We are looking for a crystal among 14 crystals of space group P6_3mc with a minimum direct gap of 4.051 eV, give or take 0.100 eV. Each candidate is calculated in turn with PBE in VASP 6.6.1.

Here is the mean nearest-neighbour distance of each candidate, taken from earlier calculations.

```
candidate,mean nearest-neighbour distance (Å)
MgHgSe2,2.634
AlSbO4,1.765
GeC,1.993
TiSiO4,1.662
La4MgS6O,2.559
ZnCdTe2,2.727
Zn2HgS3,2.391
VAlO4,1.720
MgS,2.463
AlPO4,1.564
TiGeO4,1.760
ZnCd2Te3,2.773
MgSe,2.594
NbAlC2,2.014
```

Among crystals of space group P6_3mc, a larger mean nearest-neighbour distance has mostly gone together with a smaller minimum direct gap in earlier results, which helps guide the choice here. The first candidate is AlPO4, and its minimum direct gap comes out as 5.334 eV. Too high, so the next candidate should have a larger mean nearest-neighbour distance. We take GeC (1.993 Å) and get 3.054 eV. A linear estimate based on the last two results lands at a mean nearest-neighbour distance of about 1.805 Å. The nearest remaining candidate, AlSbO4 (1.765 Å), gives 2.514 eV. The result for AlSbO4 went the wrong way, so the mean nearest-neighbour distance alone does not decide it. We continue with the search. To bring the value up, we choose a crystal with a smaller mean nearest-neighbour distance, namely TiSiO4 (1.662 Å). The result is 3.998 eV. The result falls inside the tolerance, so this crystal is the one we were after.